Problem: which of 9 films with (11-20) faces that contain fluorine has an ionisation energy of 7.634 eV, to within 0.090 eV? We calculate the ionisation energy with PBEsol in GPAW, one candidate at a time. Earlier calculations give the mean nearest-neighbour distance of each candidate, as listed in the table below.

| candidate | crystal structure | film | mean nearest-neighbour distance (Å) |
|---|---|---|---|
| KAsF6(11-20) | R-3 | 3.7 Å | 1.89 |
| CsBiBrF5(11-20) | – | 8 Å, Br at the surface | 2.22 |
| CaCdF4(11-20) | R-3m | 5.7 Å | 2.27 |
| TiTl2F6(11-20) | P-3m1 | 8.8 Å | 2.06 |
| SrCdF4(11-20) | R-3m | 4.0 Å | 2.27 |
| CsBiClF5(11-20) | – | 8 Å, Cl at the surface | 2.20 |
| CsBiF6(11-20) | R-3 | 12.0 Å | 2.14 |
| LuF3(11-20) | P-3m1 | 5.8 Å | 2.14 |
| Cs2SnF6(11-20) | P-3m1 | 12.6 Å | 2.20 |

Earlier results for films with (11-20) faces that contain fluorine show that those with a larger mean nearest-neighbour distance mostly have a lower ionisation energy. We use this to decide which candidate to try next. For LuF3(11-20), the first crystal we calculate, the ionisation energy is 7.521 eV. As the value falls short of the target, the next candidate is chosen with a smaller mean nearest-neighbour distance. This is TiTl2F6(11-20) (2.06 Å), which yields 7.664 eV. So this is the crystal we were looking for.